At which strain along a shortest lattice vector under uniaxial stress does MoS2 (single layer) have a minimum direct gap of 1.804 eV, within 0.009 eV? We answer this question with r2SCAN calculations in VASP. Before these calculations, we relax the crystal structures with PBE. We can only run the calculations at -2, -1, 0, +1 and +2 %.

The search starts at 0 %, where the result is 1.785 eV.
The result falls short of the target. To find the direction, we need a second run, and at −1 % it gives 1.832 eV.
The target of 1.804 eV lies between the results for −1 % and 0 %, two neighbouring settings, but neither result falls within the tolerance. The closest is 0 %, with 1.785 eV. A straight line between the two results reaches the target at about −0.4 %.